Using PBE in GPAW 26.7.0, we look for the share of S replaced by Se that brings the mean nearest-neighbour distance of BaS (rock salt) to 3.278 Å, with a tolerance of 0.006 Å. The available settings are limited to 0, 50, 75 and 100 %.

We start at 0 % and get 3.222 Å. The value from the first run, made at one end of the range of settings, is too low. The remaining candidates all lie on one side of it. Taking 75 % next, we get 3.309 Å.

Drawing a straight line through the last two results, we expect the target near 48 %. We take the closest available setting, 50 %, and get 3.281 Å. The result is close enough to the target, so we are done after three runs.